At what pressure does the density of TiO2 (I4_1/amd) reach 4.000 g/cm³, within 0.006 g/cm³? Calculations with PET-OMAD-S in UPET answer this question. Runs are possible at 0, 2, 4 and 6 GPa and at no other setting.

The first run, at 0 GPa, gives 3.914 g/cm³.

The value so far is too low. It is known that pressure raises the density. The next setting is therefore 4 GPa, on the side this points to. It gives 3.998 g/cm³. This value is close enough to the target of 4.000 g/cm³. No further run is needed.